We wanted to find the biaxial strain in the (100) plane at which TiSi (Pnma) had a volume per atom of 14.65 Å³, give or take 0.03 Å³. For that we ran PBEsol in VASP 6.6.1. Only the settings 0, +1, +2 and +3 % are admissible for the calculations.

We started at +2 % and got 14.84 Å³.
Since stretching a crystal usually gives it more volume, and our value was too high, we went to 0 % next. It came out at 14.50 Å³.
Joining the last two results with a straight line pointed to about +0.9 % for the target. The run at +1 %, the nearest available setting, gave 14.67 Å³.
So +1 % did it, with 14.67 Å³.